For LiZrPt2 (Heusler) I look for the pressure that brings the lattice parameter a to 6.2739 Å within 0.0040 Å. The runs are PBEsol calculations done in GPAW. For this question I am restricted to runs at 0, 2, 4 and 6 GPa.

Beginning with 0 GPa, I get 6.3483 Å. With the value too high at this point, I use the fact that pressure usually shortens the lattice parameters. Accordingly I run 4 GPa next, which gives 6.2962 Å. A straight line through the last two runs reaches the target at about 5.7 GPa. The nearest setting available is 6 GPa, which gives 6.2723 Å. This is within the tolerance, so I stop here.